We want to find the pressure at which the density of MgPbTeSe (P3m1) reaches 5.8 g/cm³, within 0.1 g/cm³. To answer this, we run PBEsol calculations in Quantum ESPRESSO 7.5. Calculations can be run only at the settings 0, 1.5, 3 and 4.5 GPa.

Our starting point is 0 GPa. There the result is 5.3 g/cm³.

The result is too low. Physics helps with the next choice here: pressure raises the density. Following this, we move to 1.5 GPa, which gives 5.6 g/cm³.

Fitting a straight line to the last two points, we expect the target at roughly 2.5 GPa. The closest available choice, 3 GPa, yields 5.8 g/cm³.

The result is within the tolerance of the target value, so no further runs are needed. In total the search took three runs.